We search for the pressure at which the lattice parameter a of TiCo2Mo2Si3 (Cmcm) reaches 3.417 Å within 0.002 Å, using PET-MAD-S 1.6 calculations in UPET. The available settings are limited to 0, 2, 4 and 6 GPa.

The search begins at 0 GPa, which gives 3.440 Å. We know that pressure usually shortens the lattice parameters. As the present value is too high, the search continues with 4 GPa and obtains 3.422 Å.

From a straight line through the two most recent runs, the target lies at roughly 5.1 GPa. At 6 GPa, the closest available setting, we find 3.414 Å. Between 4 GPa and 6 GPa, two adjacent settings, the result passes the target of 3.417 Å, but neither run lands within the tolerance. We report 6 GPa as the closest, with 3.414 Å. Linear interpolation places the target at about 5.3 GPa.